Target: band gap of 0.7 eV, tolerance 0.1 eV, among 11 crystals that contain tin. Band gap is computed per candidate, using HSE06 in VASP 6.6.1. These calculations start from structures relaxed with PBE. Available beforehand: mean atomic mass for every candidate.

```
candidate,structure,mean atomic mass (u)
BaTi2SnO6,I4mm,44.78
Si2Ge3Sn,P3m1,65.46
GeSnN2,R3m,54.84
Si2GeSn,R3m,61.88
Ag2SnAs2S6,P-3,61.51
SnPbBi2O6,P4/mmm,83.99
ZrTiSnPbO6,Pmm2,56.10
SnAs2S4,Pnma,56.68
GaCuSn2O6,R3,46.67
ZnAg2SnO4,C2/m,57.98
Zr2TiSnO8,I-42m,39.75
```

Among crystals that contain tin, earlier results link a higher mean atomic mass to a smaller band gap in most cases. The search uses this to pick the next candidate.

The first crystal calculated is BaTi2SnO6, with a band gap of 2.7 eV. The result is above target, so Si2GeSn, with a higher mean atomic mass of 61.88 u, is next. It gives 0.4 eV. A straight line through the last two results puts the target at a mean atomic mass of about 59.65 u. Closest remaining: ZnAg2SnO4 (57.98 u), giving 1.5 eV. The last two points, joined by a straight line, reach the target at mean atomic mass ≈ 60.82 u. Next Ag2SnAs2S6 (61.51 u): 0.7 eV. The result is close enough to 0.7 eV, so this crystal is the one. Search finished.